Which of 8 crystals of space group P2/c has a maximum zone-centre phonon frequency without LO shift of 133.7 cm⁻¹, within 20.0 cm⁻¹? We calculate the maximum zone-centre phonon frequency without LO shift for one candidate at a time, with PET-OMAD-S in UPET.

The mean atomic mass needs no new calculation. The table shows it for each candidate.

```
candidate  mean atomic mass (u)
YTaO4                        56
TaInO4                       60
ScNbO4                       34
HfTiSi4                      56
YTaSe4                       98
NbAlO4                       31
In2AuSb2                    134
YTaS4                        66
```

Among crystals of space group P2/c, a higher mean atomic mass mostly goes with a lower maximum zone-centre phonon frequency without LO shift, as earlier results show. This guides our next pick.

The search begins with NbAlO4, at a maximum zone-centre phonon frequency without LO shift of 820.3 cm⁻¹.

The result lies above the target. The next candidate needs a higher mean atomic mass. We take In2AuSb2 (134 u) and get 143.6 cm⁻¹.

This is within the tolerance of the target, and the search stops after two runs.